Search among films that contain carbon for a crystal with a given surface energy

Calculations with SevenNet-0 in SevenNet were run on one candidate at a time to find which of 10 films that contain carbon had a surface energy of 2.44 J/m², within 0.09 J/m².

Earlier calculations had already given mean nearest-neighbour distance for every candidate. These values are listed below.

```
candidate        crystal structure    film  mean nearest-neighbour distance (Å)
Hf4CN(100)                    Cmmm   3.8 Å                                2.231
NbVC2(110)                  P4/mmm   6.5 Å                                2.103
TaNb2C3(001)                  Immm   4.8 Å                                2.192
TaSi3C4(11-20)                P3m1   4.7 Å                                1.848
RbSrCO3F(11-20)              P-6m2  10.5 Å                                1.857
CsCSN(100)                    Pnma  11.9 Å                                1.801
Ti4CN3(010)                   C2/m   6.0 Å                                1.991
Zr2CO(10-10)                  R-3m   5.7 Å                                2.143
Si2GeC(100)                 Pmn2_1  12.4 Å                                2.032
LuC2(100)                   I4/mmm   7.0 Å                                1.661
```

Candidates were picked using a trend seen in earlier results for films that contain carbon, where those with a larger mean nearest-neighbour distance mostly showed a higher surface energy. For the first candidate, Ti4CN3(010), the calculated surface energy was 2.70 J/m². Since the last result exceeded the target, TaSi3C4(11-20) was tried next, as its mean nearest-neighbour distance of 1.848 Å was smaller. It gave 2.44 J/m². Its result lay close enough to the target of 2.44 J/m², so this was the crystal that was looked for.